# Finding the pressure that gives CoMo2 (fluorite) a target density

Goal of this workflow: a density of 9.26 g/cm³ (within 0.03 g/cm³) for CoMo2 (fluorite), reached by adjusting the pressure. Each run is a rev-vdW-DF2 calculation in CP2K. You can choose from 0, 4, 8 and 16 GPa. Other settings cannot be run.

Running at 0 GPa first, we obtain 8.97 g/cm³. So far the value is too low, and pressure raises the density. That points to 4 GPa as the next setting, and it gives 9.13 g/cm³. Drawing a straight line through the last two points puts the target near 7.2 GPa. We run at 8 GPa, the closest setting we can use, and get 9.28 g/cm³. This meets the target within the tolerance. The search took three runs in total.

For reference, here are all of the runs from this section in the order they were made.

| pressure (GPa) | density (g/cm³) |
|---|---|
| 0 | 8.97 |
| 4 | 9.13 |
| 8 | 9.28 |